Selecting from point defects in crystals that contain nitrogen by defect formation energy

Among 11 point defects in crystals that contain nitrogen, which one has a defect formation energy of −1.49 eV (within 0.30 eV)? We compute candidates singly with PET-OMat-S in UPET. From earlier calculations we already know the outward shift of the neighbours of every candidate. The table collects these values.

| candidate | crystal structure | defect | mean outward shift of neighbours (Å) |
|---|---|---|---|
| InAlN2 | R3m | N vacancy (next to 1 Al), cell of 27 atoms | 0.223 |
| Ga2InN3 | Cm | Ga vacancy (site 1 of 4), cell of 23 atoms | 0.225 |
| Na2BrN | P-6m2 | Na vacancy (next to 3 Br, 3 N and 3 Na), cell of 31 atoms | −0.018 |
| Y2Sc3N5 | R-3m | Y vacancy, cell of 29 atoms | 0.173 |
| TaNb2CN2 | P-6m2 | C vacancy, +1.5% biaxial strain in the (0001) plane, cell of 23 atoms | 0.022 |
| Al2GaInN4 | P-42m | Ga-on-In antisite, cell of 32 atoms | −0.145 |
| TiTaCN | P4/mmm | C-on-N antisite, cell of 32 atoms | −0.042 |
| Al5InN6 | R3 | N vacancy (site 4 of 4), cell of 23 atoms | 0.020 |
| HfTa2Nb3N6 | Amm2 | Nb-on-Ta antisite (site 2 of 2), cell of 24 atoms | 0.019 |
| ZrHf5N6 | P-62m | N vacancy, cell of 35 atoms | 0.024 |
| Zr3CN | R3c | C vacancy, cell of 29 atoms | 0.053 |

For point defects in crystals that contain nitrogen, earlier results link a larger outward shift of the neighbours mostly to a higher defect formation energy. We pick candidates with this in mind. The N vacancy in ZrHf5N6 comes first. Its defect formation energy is 3.45 eV. That is too high, so we take a crystal with a smaller outward shift of the neighbours: the Ga-on-In antisite in Al2GaInN4, with −0.145 Å. It gives −1.42 eV. The Ga-on-In antisite in Al2GaInN4 meets the target with −1.42 eV, after two runs.